# Tuning the mean nearest-neighbour distance of WS2 (single layer) through the biaxial strain in its plane

For WS2 (single layer), we search for the biaxial strain in its plane that gives a mean nearest-neighbour distance of 2.415 Å, within 0.001 Å, using PBE as implemented in GPAW 26.7.0. We compute this quantity only at -0.8, 0, +0.8 and +1.6 %.

Starting at +0.8 %, we obtain a value of 2.425 Å.

Because stretching a crystal usually moves its atoms apart and the present value is too high, we choose -0.8 % as the next setting. It gives 2.415 Å.

This run satisfies the tolerance and completes the search.